# Searching crystals that contain aluminium for a target volume per atom

This page follows a search among 11 crystals that contain aluminium for a volume per atom of 25.78 Å³, within 0.50 Å³. Each candidate gets its own PBEsol calculation in VASP 6.6.1. The following table gives the mean atomic mass, known in advance, for each candidate.

```
candidate	structure	mean atomic mass (u)
AlAgHg2S4	I-42m	83.0
RbKAlAgF6	F-43m	37.3
MgAlInO4	Imma	32.9
AlIn3Sb2P2	R3m	84.6
ZrVAl6	P4/mmm	38.0
Al12CuAgIr2	P3m1	55.0
AlGa3Sb2P2	Pmm2	67.7
AlIn4Sb4P	P4mm	100.4
Al7As2P3N2	Imm2	32.8
TiAl2Pd3	P-3m1	70.2
Al4AgAu	Cccm	68.8
```

The choice of candidates follows earlier results for crystals that contain aluminium, in which those with a higher mean atomic mass mostly show a larger volume per atom. For TiAl2Pd3, the first candidate, we get 14.52 Å³. We need a higher result, so we take AlIn4Sb4P, with a higher mean atomic mass of 100.4 u. The calculation gives 25.81 Å³. This crystal matches the target of 25.78 Å³, and the search ends.